Goal: find the biaxial strain in the (001) plane at which the volume per atom of In4As3P (Pmm2) reaches 28.1 Å³, within 0.1 Å³. Calculated with vdW-DF-cx in SIESTA 5.4.2. The available settings are -2.4, -1.2, 0, +1.2 and +2.4 %. Nothing in between can be run.

Started at 0 %. Result: 28.4 Å³.

The result is too high. From physics, stretching a crystal usually gives it more volume. So the search goes to -1.2 %. It gives 28.1 Å³. Close enough to 28.1 Å³. Search done after two runs.